Screening crystals that contain arsenic by minimum direct gap

We searched 10 crystals that contain arsenic for one with a minimum direct gap of 0.796 eV, within 0.070 eV, computing the minimum direct gap of each candidate in turn with G0W0@PBE in ABINIT. Before the calculations, the structures were relaxed with a different method, PBE.

For each candidate the mean atomic mass was known beforehand, as the table shows.

```
candidate     structure  mean atomic mass (u)
Al3Sb2As           P3m1                  66.6
Al2SbAs           P-4m2                  62.7
Al2GaSb2As         P3m1                  73.7
CaMgAsI            Pmm2                  66.6
GaAlAs2            P3m1                  61.6
AlGa2AsP2          P3m1                  50.5
NaMgAs           P4/nmm                  40.7
BAs         zinc blende                  42.9
Al2BSb2As          P3m1                  63.9
NaLaAsI          P4/mmm                  90.9
```

Earlier results for crystals that contain arsenic show that those with a higher mean atomic mass mostly have a smaller minimum direct gap, which guides the choice among these candidates. The search began with NaMgAs, with a result of 1.602 eV. Since the result is too high, we chose AlGa2AsP2, whose mean atomic mass is higher at 50.5 u, and obtained 1.700 eV. Against the rule of thumb, AlGa2AsP2 took the value further from the target, which shows that the mean atomic mass alone does not decide the outcome. The search went on. Since the result is too high, we chose Al2SbAs, whose mean atomic mass is higher at 62.7 u, and obtained 1.123 eV. The result exceeds the target, so the next choice was Al3Sb2As, with its higher mean atomic mass of 66.6 u. It gives 0.802 eV. The target, 0.796 eV, is thus matched within the tolerance, and the search ends with this crystal after four runs.